Sought is the one among 13 crystals that contain lanthanum whose formation energy equals −1.634 eV/atom within 0.100 eV/atom. Each candidate is calculated in turn with r2SCAN+D3(BJ)-ATM using the unnamed code. For each candidate, the table gives the known mean atomic mass.

<table>
<tr><th>candidate</th><th>structure</th><th>mean atomic mass (u)</th></tr>
<tr><td>LaAuSn</td><td>P6_3mc</td><td>152</td></tr>
<tr><td>LaCl3</td><td>P6_3/m</td><td>61</td></tr>
<tr><td>LaYAl2O6</td><td>P4/mmm</td><td>38</td></tr>
<tr><td>LaTaGe2O8</td><td>I-4m2</td><td>49</td></tr>
<tr><td>La2O3</td><td>P-3m1</td><td>65</td></tr>
<tr><td>LaDyRu6B3C</td><td>P-6m2</td><td>79</td></tr>
<tr><td>NaLaZr2O6</td><td>Fm-3m</td><td>44</td></tr>
<tr><td>LaY3Al4O12</td><td>Im-3m</td><td>35</td></tr>
<tr><td>LaBr2Cl</td><td>Pm</td><td>84</td></tr>
<tr><td>LaYO3</td><td>P-3m1</td><td>55</td></tr>
<tr><td>KLaZrSnO6</td><td>I4/mmm</td><td>48</td></tr>
<tr><td>LaAgSeO</td><td>P3m1</td><td>85</td></tr>
<tr><td>LaLuO3</td><td>Pnma</td><td>72</td></tr>
</table>

For crystals that contain lanthanum, earlier results point to a trend: a higher mean atomic mass mostly comes with a higher formation energy. The choice of candidates follows it. Starting with LaLuO3, the calculation gives −3.828 eV/atom. Since the result is too low, the next candidate has a higher mean atomic mass. LaAuSn, with 152 u, gives −0.970 eV/atom. The next candidate, LaAgSeO, has a lower mean atomic mass (85 u), as the last result was too high. It gives −1.833 eV/atom. After three runs, the search ends without a match. The results and the guiding rule place the mean atomic mass of the wanted crystal between 85 u and 152 u, but no candidate not yet tried lies in that interval. Closest result: LaAgSeO, with −1.833 eV/atom.